The goal is to find the biaxial strain in the (0001) plane at which the density of ZrTaSi2 (R-3m) comes to 7.68 g/cm³, give or take 0.01 g/cm³. The tool for this is MACE-MPA-0, run in MACE. The calculations could be run only at -2, -1, 0, +1 and +2 %.

We start at +2 %. The result is 7.47 g/cm³. A known effect guides the next step: stretching a crystal usually lowers its density. The value so far is too low. So the search moves to +1 %. That run gives 7.53 g/cm³. The step helped, but it fell short. We go further, to 0 %. There the value is 7.60 g/cm³. A linear estimate from the last two runs puts the target near -1.1 %. We run at -1 %, the nearest setting. The result is 7.68 g/cm³. That is within the tolerance, so the search ends here.